Target: an effective electron mass of 0.35 mₑ, within 0.01 mₑ, among 9 crystals that contain phosphorus. Method: r2SCAN in the unnamed plane-wave code, one candidate per run.

Earlier calculations give the band gap for every candidate, as the following table shows.

```
candidate      structure  band gap (eV)
Al2Ga4P5N             C2            1.3
In4SbAsP2          I-42m            0.3
Zn3In3AsP2Te3         Cm            0.8
In4As3P               Pm            0.3
CsP4F13              I-4            5.0
Na7Ag2P3            C2/m            0.6
Cd2SiGeAs3P           P1            0.9
Ag5PS4            Cmc2_1            1.2
Ga2CuPS2           I-4m2            0.8
```

For crystals that contain phosphorus, earlier results suggest that the band gap and the effective electron mass mostly rise together. Candidates with a larger band gap are therefore expected to have a larger effective electron mass.

1. The first run is for Na7Ag2P3 and gives 0.30 mₑ.
2. The value is too low. We move to a larger band gap and take Zn3In3AsP2Te3 (0.8 eV), which gives 0.07 mₑ.
3. With Zn3In3AsP2Te3 the value moved away from the target, contrary to the rule of thumb. The band gap evidently does not decide everything, and the search goes on. Because the last result falls short of the target, Cd2SiGeAs3P is taken next for its larger band gap of 0.9 eV. Its result is 0.07 mₑ.
4. The value is too low, so the search turns to a larger band gap: Ag5PS4, at 1.2 eV, gives 0.35 mₑ.

The deviation is within the tolerance. The crystal sought has therefore been found after four runs.